This search runs through 11 films with (100) faces, one PBEsol calculation in VASP at a time, until an ionisation energy of 7.6 eV, within 0.1 eV, turns up. Earlier work has calculated the band gap for all candidates. The table lists them.

```
candidate       crystal structure    film  band gap (eV)
Ga2In3P5(100)               I-4m2   4.0 Å          1.336
GaAlAs2(100)               Pmn2_1   8.0 Å          0.976
Ga3In2As5(100)              I-4m2   8.2 Å          0.856
MgAs2O6(100)             P4_2/mnm   8.9 Å          1.733
TiWO5(100)                 Pmn2_1   3.8 Å          2.614
ZnSiO3(100)                  C2/m   5.9 Å          2.549
GeSnO4(100)                 I-4m2   5.8 Å          1.234
HfTiO4(100)                Pmn2_1   5.8 Å          4.122
LiGaO2(100)                Pna2_1  10.8 Å          1.961
Al2In3P5(100)               I-4m2   8.1 Å          1.145
HfGeO4(100)                 I-4m2   5.7 Å          2.598
```

The search draws on a trend in earlier results for films with (100) faces. Those with a larger band gap mostly show a higher ionisation energy. Ga3In2As5(100) goes first, with an ionisation energy of 4.9 eV. That is too low, so we pick a crystal with a larger band gap: TiWO5(100), with 2.614 eV. It gives 6.9 eV. The result falls short. The next candidate, HfTiO4(100), has a larger band gap of 4.122 eV and yields 7.6 eV. With that, the search finds its crystal and ends.